Biaxial strain in the (0001) plane as a handle on the mean nearest-neighbour distance of CuCl (wurtzite)

What we want is the biaxial strain in the (0001) plane at which CuCl (wurtzite) has a mean nearest-neighbour distance of 2.2675 Å, give or take 0.0040 Å. To find it, we run PET-OMat-S calculations in UPET. Our options for the calculation are -3, -1.5, 0 and +1.5 %. Any answer has to be one of these.

Our first run is at 0 %, and it returns 2.3178 Å. We are too high at this point. The physics helps here: stretching a crystal usually moves its atoms apart. So we move to −1.5 %, and that gives 2.2915 Å. A straight line through the last two runs hits the target at about −2.9 %. The nearest available setting is −3 %, and there we get 2.2687 Å. That is within the tolerance, so we stop.